The aim is to identify, among 15 crystals of space group P4/mmm that contain silicon, a crystal whose density is 5.966 g/cm³ within 0.200 g/cm³. Candidates are calculated sequentially with MACE-MPA-0, using MACE 0.3.16. The candidates and their known mean atomic mass are listed below.

| candidate | mean atomic mass (u) |
|---|---|
| Fe2Si5 | 36.02 |
| HfNiSi2 | 73.34 |
| HfTaSi2 | 103.90 |
| TiNiSi2 | 40.68 |
| Cd7Si | 101.87 |
| Co2SiGe | 54.65 |
| CuSiSb2 | 83.79 |
| NbWSiC | 79.21 |
| SrSi2PbO6 | 44.70 |
| CoRuSi4 | 45.39 |
| CoNi3Si8 | 38.31 |
| Y2NiSiS6 | 45.70 |
| ZrNiSi2 | 51.52 |
| CeMo2Si2C | 66.70 |
| Er2ZnSi | 107.00 |

Earlier results for crystals of space group P4/mmm that contain silicon show that those with a higher mean atomic mass mostly have a higher density. This guides the choice of candidates.

The first candidate is Cd7Si, with a calculated density of 7.720 g/cm³.

This is above the target, so a crystal with a lower mean atomic mass is taken next: HfNiSi2, with a mean atomic mass of 73.34 u. It gives 8.645 g/cm³.

Contrary to expectation from the mean atomic mass, the result for HfNiSi2 is further from the target. The search proceeds with the remaining candidates. As the result lies above the target, CoNi3Si8 is chosen next for its lower mean atomic mass of 38.31 u. It yields 4.780 g/cm³.

Joining the two latest results by a straight line gives a mean atomic mass of roughly 49.06 u for the target. Among those left, ZrNiSi2, with 51.52 u, lies nearest. Its result is 5.986 g/cm³.

The result agrees with the target of 5.966 g/cm³ within the tolerance, and this crystal is therefore the one that was sought.